### Identifying a crystal with a specified volume per atom among crystals of space group R3m

The aim was to find which of 11 crystals of space group R3m has a volume per atom of 18.4 Å³, within 0.5 Å³. Candidates were calculated one after another using PBE+D3(BJ) in VASP 6.6.1. The table below gives the known mean atomic mass for each candidate.

```
candidate	mean atomic mass (u)
LiInPI	70
LiLaPCl	53
NiSO	36
GaAgSeO	68
AlInSbN	69
LiInPCl	47
In3SbTe6	123
LiInPBr	58
WTeSe	130
ZnCdAsBr	83
In4SeS3	79
```

For crystals of space group R3m, earlier results indicate that the volume per atom is mostly larger where the mean atomic mass is higher. The choice of candidates follows this trend.

We started with ZnCdAsBr, which gave 28.6 Å³. Since the value was above the target, we chose a crystal with a lower mean atomic mass. The choice was NiSO, at 36 u, which gave 13.1 Å³. A linear estimate based on the last two results points to a mean atomic mass of about 52 u. The next candidate was therefore LiLaPCl, at 53 u, which gave 23.8 Å³. A linear estimate from the last two results places the target near a mean atomic mass of 44 u. The closest remaining candidate is LiInPCl (47 u), which gave 22.2 Å³. The search ended without a match. Given the results so far and the rule that guided the search, the wanted crystal should have a mean atomic mass between 36 u and 47 u. None of the untried candidates falls within this interval. The closest result was that of LiInPCl, at 22.2 Å³.